The aim was to identify, among 14 crystals that contain zirconium, a crystal whose effective hole mass is 1.346 mₑ to within 0.070 mₑ, with each candidate calculated in turn by vdW-DF-cx in SIESTA. The crystal structures used in these calculations had previously been relaxed at the PBE level. The minimum direct gap of each candidate is known from earlier calculations and is listed in the following table.

```
candidate          minimum direct gap (eV)
Zr3Ge3N8 (R-3m)                       1.41
CaSc2ZrO6 (R32)                       3.14
ZrHf3O8 (P2/m)                        3.58
Zr3HfS8 (P-4m2)                       0.78
ZrHf3S8 (P-4m2)                       0.64
ZrHfSnO6 (P3m1)                       2.88
Lu2ZrS2N2 (P-6m2)                     1.06
ZrTi3O8 (P2/m)                        1.94
Zr3Si3N8 (R-3m)                       1.47
ZrHfPb2O6 (Pmm2)                      2.81
ZrSi3O8 (P2/m)                        1.16
ZrGe3O8 (P2/m)                        0.97
Y2ZrS2N2 (P-6m2)                      0.83
Sr2CaZr2O7 (I4mm)                     3.33
```

Since earlier results for crystals that contain zirconium show that a larger minimum direct gap mostly goes with a larger effective hole mass, the candidates are chosen with this in mind.

The search starts with Lu2ZrS2N2, which yields an effective hole mass of 0.232 mₑ.

Since the result falls short of the target, we moved to a larger minimum direct gap and calculated ZrHfSnO6 (2.88 eV), obtaining 0.970 mₑ.

With the result below the target, we turned to ZrHf3O8, whose minimum direct gap of 3.58 eV is larger, and found 1.998 mₑ.

A linear estimate from the last two results places the target near a minimum direct gap of 3.14 eV. The closest remaining candidate is CaSc2ZrO6, with 3.14 eV. It gives 0.814 mₑ.

On a linear estimate, the target should be met at a minimum direct gap near 3.34 eV. Sr2CaZr2O7, with a minimum direct gap of 3.33 eV, is the nearest of the remaining crystals and gives 1.367 mₑ.

With this result, the search has found the crystal it was looking for, after five runs.